# Matching a target formation energy among crystals of space group C2/m

Which of 13 crystals of space group C2/m has a formation energy of −0.473 eV/atom, within 0.080 eV/atom? The formation energy is calculated with PBEsol in VASP, one candidate at a time.

Here is the mean atomic mass of every candidate, which is known beforehand.

| candidate | mean atomic mass (u) |
|---|---|
| Ni3Sn2Bi2 | 119 |
| NiCu | 61 |
| LaGa2Ag3O6 | 58 |
| Ru2W3Si10 | 69 |
| NbPt2Te2Se4 | 117 |
| Sc4InN5 | 36 |
| Cu5Pt | 85 |
| Zr3Ti2N5 | 44 |
| AlCo2CuO4 | 34 |
| Co5NiIr2 | 92 |
| Hf4Al6AgAu | 98 |
| NbVNi6 | 62 |
| LiTaO3 | 47 |

In earlier results for crystals of space group C2/m, a higher formation energy mostly came with a higher mean atomic mass, so the mean atomic mass serves as a guide.

For the first candidate, Co5NiIr2, the calculated formation energy is 0.041 eV/atom.

That is too high, so a crystal with a lower mean atomic mass is next: Ru2W3Si10, whose mean atomic mass is 69 u. It gives −0.420 eV/atom.

This crystal meets the target, so the search is done.